## Matching a target effective electron mass among crystals that contain gallium

Among 11 crystals that contain gallium, a crystal with an effective electron mass of 0.348 mₑ, within 0.010 mₑ, was sought. Candidates were calculated one after another with rSCAN in VASP. The crystal structures had been relaxed beforehand with r2SCAN.

Values of the band gap, taken from earlier calculations, were available for all candidates and are listed below.

<table>
<tr><th>candidate</th><th>band gap (eV)</th></tr>
<tr><td>Ga2SiGeO7 (Cm)</td><td>3.5</td></tr>
<tr><td>YScGaN3 (Imm2)</td><td>1.3</td></tr>
<tr><td>AlGa3B2N6 (Cm)</td><td>3.2</td></tr>
<tr><td>Al3Ga2Sb5 (Imm2)</td><td>1.1</td></tr>
<tr><td>AlGaInAs3 (P3m1)</td><td>0.6</td></tr>
<tr><td>AlGa2Ag3Se6 (C2)</td><td>0.6</td></tr>
<tr><td>ScGa2InO6 (R3)</td><td>3.4</td></tr>
<tr><td>Ga3SbAsP (Imm2)</td><td>0.6</td></tr>
<tr><td>Al2Ga2SbP3 (Pm)</td><td>0.8</td></tr>
<tr><td>Al2Ga3InN6 (Cm)</td><td>2.3</td></tr>
<tr><td>AlGaIn6N8 (P3m1)</td><td>0.7</td></tr>
</table>

Since earlier results for crystals that contain gallium had mostly paired a larger band gap with a larger effective electron mass, this relation was used to pick the next candidate.

First, AlGa2Ag3Se6 was calculated, giving 0.100 mₑ. A result that low called for a larger band gap. The next candidate, ScGa2InO6, with a band gap of 3.4 eV, gave 0.307 mₑ. The value lay below the target. Ga2SiGeO7, with a larger band gap of 3.5 eV, was calculated next and gave 0.347 mₑ. Ga2SiGeO7 met the target with 0.347 mₑ, after three runs.